Screening crystals that contain carbon for their elastic constant C13

This section describes a search among 12 crystals that contain carbon for an elastic constant C13 of 49 GPa, allowing 4 GPa. Candidates are calculated one at a time with PET-OMat-S in UPET. As a starting point, earlier calculations supply the formation energy of each candidate, summarised below.

```
candidate,structure,formation energy (eV/atom)
Ge5Sn2C,P3m1,0.459
Ta6AlSiC4,P-6m2,-0.592
ScTaInC,P-6m2,-0.556
NbMnC,I-4m2,-0.084
HfTiC2,P6_3mc,-0.397
Hf3CN,R-3,-1.107
V3Ga2WC2,P3m1,-0.420
Si4GeC5,P3m1,-0.124
MgV2C2,P4mm,0.000
TiAlWC,P6_3mc,-0.501
Ta2NbMo2C5,I4/mmm,-0.303
ZrHf2CN2,I4mm,-1.581
```

For crystals that contain carbon, earlier results indicate that the elastic constant C13 is mostly lower where the formation energy is higher. The choice of candidates follows this trend. Starting with V3Ga2WC2, we obtain an elastic constant C13 of 121 GPa. Since the value is too high, we choose Ge5Sn2C, which has a higher formation energy of 0.459 eV/atom. The calculation yields 30 GPa. Too low. Following the rule of thumb, we move to a lower formation energy and calculate MgV2C2 (0.000 eV/atom), which gives 52 GPa. This crystal therefore meets the target of 49 GPa within the tolerance, and the search ends after three runs.